**Biaxial strain in the (010) plane as a means of fixing the volume per atom of LaAgTeS (P2_1/c)**

Target: a volume per atom of 26.20 Å³ ± 0.05 Å³ for LaAgTeS (P2_1/c). Parameter varied: biaxial strain in the (010) plane. Method: MACE-MPA-0, MACE 0.3.16. Only the settings -1.6, -0.8, 0, +0.8 and +1.6 % are available for the calculations.

An initial run at 0 % returns 25.73 Å³. The current result is too low. It is known that stretching a crystal usually gives it more volume, so the search moves to +1.6 %, where the value is 26.20 Å³. With this result inside the tolerance, the search is concluded.